We want the pressure that brings the band gap of Cu2O (Pn-3m) to 0.629 eV, allowing 0.006 eV either way. Calculations with PW91 in FLEUR settle this. For the structures, we relied on a prior relaxation with PBE. The workflow supports runs at 0, 2.5, 5 and 7.5 GPa and at no other settings.

We start at 0 GPa, which gives 0.500 eV. A first run at the outermost setting gave a value that was too low. The only way to go from there is toward the other end, so we tried 5 GPa next and got 0.582 eV. A straight line through the last two runs reaches the target at about 7.9 GPa. The nearest available setting is 7.5 GPa, which gives 0.628 eV. This is close enough to the target of 0.629 eV, and the search ends after three runs.